Crystals that contain tungsten: screening for a given density

I looked for a crystal among 11 crystals that contain tungsten with a density of 5.08 g/cm³, give or take 0.40 g/cm³. Each candidate was calculated in turn with r2SCAN+SOC in the unnamed plane-wave code. Known mean atomic mass of the candidates:

| candidate | structure | mean atomic mass (u) |
|---|---|---|
| TiCuIrW | P4mm | 121.9 |
| Ti2TaW5 | I4/mmm | 149.5 |
| WMoSiGe | Pmm2 | 95.1 |
| TiCuPtW | P4mm | 122.6 |
| V3WSi2C2 | P3m1 | 52.1 |
| AlWS4 | Cmmm | 56.5 |
| W2C | CdI2 type | 126.6 |
| Ti3Ru2W | P4/mmm | 88.3 |
| WMo7N8 | P3m1 | 60.5 |
| Ti2W | Cmcm | 93.2 |
| W2C | Pbcn | 126.6 |

For crystals that contain tungsten, earlier results point to a pattern: a higher mean atomic mass usually comes with a higher density. That is what I went by here.

The first candidate is W2C (Pbcn), and its density comes out as 16.91 g/cm³. Above the target, so I went to a lower mean atomic mass. AlWS4 (56.5 u) gives 4.93 g/cm³. This crystal is the match, and the search is finished after two runs.